## Biaxial strain in the (0001) plane required for a given density in WSe2 (P6_3/mmc)

Task: find the biaxial strain in the (0001) plane at which WSe2 (P6_3/mmc) has a density of 10.502 g/cm³ (tolerance 0.020 g/cm³). Calculations are run with PET-OMAD-S+D3(BJ) in UPET 0.3.1. No settings other than -3, -2, -1 and 0 % can be run.

Starting at 0 %, a value of 10.047 g/cm³ is found. Because stretching a crystal usually lowers its density, and the value obtained so far is too low, the search was moved to −1 %. This run gave 10.203 g/cm³. The linear estimate is about −2.9 %. Nearest setting: −3 %. Result: 10.511 g/cm³. This falls within the tolerance, so no further settings were tried.